The question here is which pressure gives GaBP2 (P-4m2) a volume per atom of 14.39 Å³, within 0.10 Å³. I calculated it with PBEsol in ABINIT. I have 0, 5, 10, 15 and 20 GPa to choose from when setting up runs, and nothing in between.

First run: 0 GPa, result 15.51 Å³.

The result so far is too high. Since pressure lowers the volume per atom, I moved to 10 GPa, which gives 14.41 Å³. The target of 14.39 Å³ is met within the tolerance, and the search stops.